The question was at which biaxial strain in the (001) plane the strain normal to the plane of SiGe3 (P2_1/m) would be −0.5 %, with a tolerance of 0.1 %. It was answered by runs with Tersoff in LAMMPS. Calculations could be carried out only at -2, -1, +1 and +2 %.

A first calculation at −1 % yielded 0.5 %. The result up to this point was too high. Because a crystal that is stretched in a plane usually gets thinner across it, the setting was changed to +2 %. This gave −1.0 %. From the last two runs, a linear estimate placed the target at roughly +1.0 %. The nearest setting available was +1 %, which gave −0.5 %. This was within the tolerance, and the search ended.